The question is at which strain along [001] under uniaxial stress the density of ZnSnP2 (I-42d) reaches 4.427 g/cm³, within 0.004 g/cm³. We answer it with PBE+D3(BJ) calculations in SIESTA. For this question, the choice is limited to -3, -1.5, 0, +1.5 and +3 %, since those are the only settings at which runs are possible.

A first calculation at 0 % returns 4.468 g/cm³. The current value is too high, and stretching a crystal usually lowers its density. This points to +1.5 % as the next setting. The run gives 4.449 g/cm³. From a linear estimate through the last two points, the target should be reached at roughly +3.2 %. Running at the nearest setting, +3 %, gives 4.425 g/cm³. This is acceptably close to the target of 4.427 g/cm³, so the search is complete.

The table below lists all runs described above, in the order in which they were made.

```
strain (%)  density (g/cm³)
0                     4.468
1.5                   4.449
3                     4.425
```